This record asks which of 12 crystals of space group R-3m has a formation energy of -0.4737 eV/atom, to within 0.1000 eV/atom. The formation energy is calculated for one candidate at a time with SevenNet-l3i5 in SevenNet.

For each candidate, the mean nearest-neighbour distance is already known from earlier calculations and is given here.

```
candidate,mean nearest-neighbour distance (Å)
InCuF4,2.222
Ca3P2O8,1.728
InAlN2,2.162
Cs2ZrZn3F12,2.144
Sn2CO,2.436
ScNbC2,2.261
AuPd,2.854
TiTaC2,2.201
BePbS2,2.542
Hf5Al2C3,2.416
ScZn2AuPd4,2.705
Li4NbZn3O8,2.069
```

For crystals of space group R-3m, earlier results link a larger mean nearest-neighbour distance to a higher formation energy in most cases, so candidates were chosen with this in mind.

The first candidate is Sn2CO, with a formation energy of 0.2739 eV/atom.

To bring the value down, a candidate with a smaller mean nearest-neighbour distance is needed. InCuF4, whose mean nearest-neighbour distance is 2.222 Å, gives -1.9092 eV/atom.

Taking the last two results as points on a straight line places the target at a mean nearest-neighbour distance near 2.363 Å. With 2.416 Å, Hf5Al2C3 is the nearest remaining candidate. It gives -0.7924 eV/atom.

The search ended without a match. On the results gathered and the rule that guided the search, the wanted crystal should have a mean nearest-neighbour distance between 2.416 Å and 2.436 Å, but none of the untried candidates falls in that range. The closest result was that of Hf5Al2C3, at -0.7924 eV/atom.